A screen of films that contain oxygen for a chosen work function

The task was to find a crystal with a work function of 4.75 eV, within 0.10 eV, among 12 films that contain oxygen. Calculations used PBE in VASP, one crystal after another. Earlier work had computed the mean nearest-neighbour distance for all candidates. The values follow.

```
candidate     crystal structure    film  mean nearest-neighbour distance (Å)
NbWO4(100)                I-4m2   8.0 Å                                1.949
CuAgO2(010)                C2/m   8.5 Å                                1.947
TaVO4(100)                 Cmmm  13.2 Å                                1.932
HfWO4(100)                 Cmmm  10.2 Å                                1.978
TiWO4(100)                I-4m2   5.9 Å                                1.871
ZnHgO2(110)                Cmmm  12.2 Å                                2.033
MnO(001)              rock salt   6.7 Å                                2.223
TiCrO4(010)                Cmmm   9.7 Å                                1.888
CuO(101)               P4_2/mmc   7.7 Å                                1.882
Ti2O3(0001)                R-3c   7.0 Å                                1.928
Na2PtO2(010)               Immm   7.0 Å                                2.146
CrO2(100)              P4_2/mnm   4.4 Å                                1.796
```

We relied on a trend seen in films that contain oxygen. Where the mean nearest-neighbour distance was larger, the work function was mostly smaller. The next candidate was picked on that basis.

1. MnO(001) was calculated first. The work function was 3.13 eV.
2. The value fell short, so we moved to a smaller mean nearest-neighbour distance. HfWO4(100), at 1.978 Å, gave 4.73 eV.

This crystal met the target of 4.75 eV. The search ended.